Target: an elastic constant C11 of 116 GPa, within 3 GPa. Candidates: 8 crystals that contain antimony. Method: PET-OMat-S in UPET, one candidate per run. Known values of the volume per atom, from previous calculations, for all candidates:

| candidate | volume per atom (Å³) |
|---|---|
| GaB2SbAs2 (I-4m2) | 18.56 |
| AlGa5SbP5 (P3m1) | 22.23 |
| GaAg3Pd3Sb (R3m) | 17.34 |
| Ga3InSb4 (P-43m) | 31.63 |
| V2AgSb3 (P-4m2) | 19.75 |
| AuSnSb (P2_13) | 25.69 |
| CuRhSbAs (P3m1) | 18.23 |
| GaInSb2 (P3m1) | 33.36 |

The search is guided by earlier results for crystals that contain antimony, in which a larger volume per atom mostly came with a lower elastic constant C11.

Run 1: V2AgSb3, with an elastic constant C11 of 125 GPa. Since the value is above the target, the search moves to a larger volume per atom. AlGa5SbP5, at 22.23 Å³, yields 123 GPa. A straight line through the two latest results gives a volume per atom of about 30.91 Å³. Ga3InSb4 comes nearest with 31.63 Å³, and its result is 65 GPa. The value is too low. The candidate AuSnSb has a smaller volume per atom, 25.69 Å³, and its result is 96 GPa. No match was found in this search. Based on the computed values and the rule used to pick candidates, the crystal sought should have its volume per atom between 22.23 Å³ and 25.69 Å³. The untried candidates all lie outside this range. AlGa5SbP5 came closest, with 123 GPa.